Among 15 crystals that contain scandium, one with a maximum zone-centre phonon frequency without LO shift of 289 cm⁻¹, within 30 cm⁻¹, was sought. Each candidate was calculated in turn with MACE-MPA-0 in MACE. The candidates, with their mean atomic mass as already known:

| candidate | structure | mean atomic mass (u) |
|---|---|---|
| NaScTe2 | I4/mcm | 81 |
| Sc2AlGaSb4 | P3m1 | 84 |
| YSc5N6 | Pmmm | 33 |
| LaScAl2O6 | P3m1 | 33 |
| Sc2CdSi2O8 | P-3c1 | 30 |
| Li2ScTaRh4 | R-3m | 81 |
| Sr2ScNbO6 | I4/m | 41 |
| SrCaScGeO6 | F-43m | 34 |
| Sc2AlInS6 | R3 | 42 |
| ScFeBC | P4mm | 31 |
| ScAlBi2O6 | R-3 | 59 |
| Sc4In2BN7 | I4mm | 37 |
| ScGa3B3 | R3m | 41 |
| Ca3Sc2HfO9 | P-3m1 | 36 |
| LaScNiO4 | I4mm | 44 |

Earlier results for crystals that contain scandium showed that those with a higher mean atomic mass mostly had a lower maximum zone-centre phonon frequency without LO shift. This guided the choice of candidates.

First, ScAlBi2O6 was calculated: 642 cm⁻¹.

The result was too high. Next came Sc2AlGaSb4, with a higher mean atomic mass of 84 u, which gave 258 cm⁻¹.

The value was below the target. A lower mean atomic mass was needed, and NaScTe2, at 81 u, gave 269 cm⁻¹.

This crystal met the target within the tolerance, so the search ended here.